### Screening crystals of space group Fm-3m by formation energy

This search goes through 12 crystals of space group Fm-3m to find one whose formation energy is −1.4097 eV/atom, within 0.1000 eV/atom. Candidates are run one at a time with r2SCAN in the unnamed plane-wave code. Earlier calculations have already provided the mean nearest-neighbour distance of these candidates. They are listed here.

```json
[
  {"candidate": "Ba2YSbO6", "mean nearest-neighbour distance (Å)": 2.213},
  {"candidate": "Y6Al2N", "mean nearest-neighbour distance (Å)": 2.583},
  {"candidate": "Pt7Sn", "mean nearest-neighbour distance (Å)": 2.816},
  {"candidate": "La2TiNiS6", "mean nearest-neighbour distance (Å)": 2.484},
  {"candidate": "Ba2LaSbO6", "mean nearest-neighbour distance (Å)": 2.241},
  {"candidate": "SrGeF6", "mean nearest-neighbour distance (Å)": 1.875},
  {"candidate": "Ni6Cu2C", "mean nearest-neighbour distance (Å)": 2.001},
  {"candidate": "K3MoF6", "mean nearest-neighbour distance (Å)": 2.314},
  {"candidate": "La2TiPtS6", "mean nearest-neighbour distance (Å)": 2.563},
  {"candidate": "Ba2ScSbO6", "mean nearest-neighbour distance (Å)": 2.191},
  {"candidate": "Sc6Ga2O", "mean nearest-neighbour distance (Å)": 2.377},
  {"candidate": "Ba2LiRuO6", "mean nearest-neighbour distance (Å)": 2.104}
]
```

To choose the next candidate, the workflow relies on earlier results for crystals of space group Fm-3m: in these, a larger mean nearest-neighbour distance mostly comes with a higher formation energy. The search begins with Ba2ScSbO6, whose formation energy is −2.9583 eV/atom. The target lies above this result, so the search continues with Y6Al2N, which has a larger mean nearest-neighbour distance of 2.583 Å. It yields −0.6497 eV/atom. Fitting a straight line to the last two results places the target at a mean nearest-neighbour distance of about 2.454 Å. La2TiNiS6, at 2.484 Å, is the closest of those left, and its result is −1.5874 eV/atom. Drawing a straight line through the last two results, we expect the target near a mean nearest-neighbour distance of 2.503 Å. The closest remaining candidate is La2TiPtS6 at 2.563 Å, which gives −1.4589 eV/atom. This is the crystal the search was looking for.